**Screening crystals that contain aluminium for a target transverse speed of sound**

This entry follows a search through 16 crystals that contain aluminium for a transverse speed of sound of 3.703 km/s, within 0.100 km/s. Each candidate is calculated in turn with PET-OMat-S, using UPET.

Earlier calculations give the volume per atom of each candidate, listed below.

```
candidate        structure  volume per atom (Å³)
Al5Cu5Ru2               R3                 13.54
Al5GaSb3As2P            Pm                 26.24
Al5CoNi3Ru            Amm2                 12.29
VAlCoCu               P4mm                 12.38
AlGaTeS2              Pmm2                 26.64
AlIn2As2P               Cm                 26.33
Al2NiRu             P4/mmm                 12.86
YSc2AlN4                Cm                 11.74
AlGaAu        half-Heusler                 19.03
AlGaInN3              P2_1                 12.59
Nb3AlRu2            P4/mmm                 16.52
Al3CoNiPt             P4mm                 12.79
AlGaIn2As3P           Pmm2                 25.71
TiAl4Co6Mo          I4/mmm                 12.08
TiCrAlC              P-3m1                 12.54
AlIn4AsN4             Imm2                 16.90
```

Among crystals that contain aluminium, a larger volume per atom has mostly gone with a lower transverse speed of sound in earlier results, and the search uses that as a guide.

A first calculation for YSc2AlN4 gives a transverse speed of sound of 4.949 km/s.

Too high. We move to a larger volume per atom and try AlGaAu (19.03 Å³), which gives 1.274 km/s.

A straight line through the last two results puts the target at a volume per atom of about 14.21 Å³. Of the crystals left, Al5Cu5Ru2 comes nearest (13.54 Å³) and gives 2.540 km/s.

Too low. We move to a smaller volume per atom and try Al5CoNi3Ru (12.29 Å³), which gives 3.421 km/s.

The last two results, joined by a straight line, point to a volume per atom near 11.89 Å³. Of the remaining crystals, TiAl4Co6Mo fits best (12.08 Å³). Its result is 3.673 km/s.

This is the crystal the search was after, found after five runs.